# Search for the shear strain between [001] and [110] that gives SnS2 (Fd-3m) the wanted band gap

Here the question is at what shear strain between [001] and [110] the band gap of SnS2 (Fd-3m) comes to 2.04 eV within 0.01 eV, and it is answered by HSE06 calculations run in VASP. Before these calculations, the structures had been relaxed with r2SCAN. At 0, +1.8, +3.6 and +5.4 %, and at no other setting, runs could be performed.

A value of 2.09 eV is obtained in the first run, at 0 %. The first run was made at one end of the available range, and its result was too high. Only settings on one side of it therefore remain, and the next run uses +1.8 %, which gives 2.04 eV. Since this is within the tolerance, no further runs are needed, and the search is complete after two runs.